**A screen of crystals of two elements by density**

The runs below search 12 crystals of two elements for one whose density is 1.9 g/cm³, allowing 0.4 g/cm³ either way. Each run covers one candidate and uses PBEsol in Quantum ESPRESSO. The table below lists the mean atomic mass of each candidate, which was known before the search began.

| candidate | mean atomic mass (u) |
|---|---|
| InAg (WC type) | 111.34 |
| AgRu (NiAs type) | 104.47 |
| NiSi (CsCl type) | 43.39 |
| ZnSe (zinc blende) | 72.18 |
| InCu (WC type) | 89.18 |
| Si4C (I-4m2) | 24.87 |
| NbSe2 (I4_1/a) | 83.62 |
| PdPb2 (I4/mcm) | 173.61 |
| AuPt (P4/nmm) | 196.03 |
| AgPd (P4/mmm) | 107.15 |
| SiO2 (Cmcm) | 20.03 |
| Ga2O3 (Pbcn) | 37.49 |

Among crystals of two elements, earlier results suggest that a higher mean atomic mass mostly goes with a higher density. The search uses this to choose the next candidate.

The search begins with PdPb2, which gives 12.6 g/cm³. That is above the target. The next candidate therefore has a lower mean atomic mass: NiSi, at 43.39 u, which gives 6.5 g/cm³. Too high, so the next choice is SiO2, whose mean atomic mass is lower (20.03 u). The result is 1.9 g/cm³. This is the crystal that was looked for, found after three runs.